Finding the biaxial strain in the (001) plane that gives Pd4Si3Ge (Pm) the desired mean nearest-neighbour distance

The search described below seeks the biaxial strain in the (001) plane at which Pd4Si3Ge (Pm) has a mean nearest-neighbour distance of 2.4798 Å, within 0.0008 Å, with every run done with PBE in CP2K. Runs are available at 0, +1.2, +2.4 and +3.6 % and at no other settings, which means the setting in question can only be one of these.

At 0 %, the first value obtained is 2.4734 Å.

It is known that stretching a crystal usually moves its atoms apart. With the current value too low, this pointed the search toward +2.4 %, and the run there gave 2.4845 Å.

From a straight line through the last two runs, the target should be reached at about +1.4 %. The next run is therefore made at +1.2 %, the nearest setting available, and gives 2.4793 Å.

Since the value is within the tolerance, the search ends at this run, having used three runs in total.